The goal is a Young's modulus of 112.6 GPa, to within 9.0 GPa, among 13 crystals that contain germanium. Candidates are calculated one after another with MACE-MPA-0 in MACE.

Table: volume per atom of each candidate, from earlier calculations.

```
candidate	structure	volume per atom (Å³)
ZrHfSiGeSe8	I-4	23.0
ZrNbSiGe	Pmmm	17.5
Ta12Ga3Ge	Fm-3	16.7
Cr6CdGe	Pm-3	12.9
Ru2SiGe	P4/mmm	13.2
Sr2GePbO6	P4/mmm	13.8
GeSnPb2Se4	P4/mmm	27.9
Fe2CoGe	F-43m	11.8
SiGe	Pmna	21.7
Ti5GeSnC5	Cm	11.8
Ge2TeSe	R3m	25.8
Ti3MoGe4	R3	16.0
MoSiGe	Cm	14.5
```

Among crystals that contain germanium, a larger volume per atom has mostly gone with a lower Young's modulus in earlier results, and the search uses this.

The first candidate is Ti3MoGe4, with a Young's modulus of 131.3 GPa. The result is above the target. We move to a larger volume per atom and take ZrNbSiGe (17.5 Å³), which gives 147.3 GPa. ZrNbSiGe breaks the rule of thumb: its result lies further from the target, so more than the volume per atom plays a part. Since that is too high, SiGe, with a larger volume per atom of 21.7 Å³, is next. Result: 116.0 GPa. SiGe reaches 116.0 GPa, close enough to 112.6 GPa, and the search ends after three runs.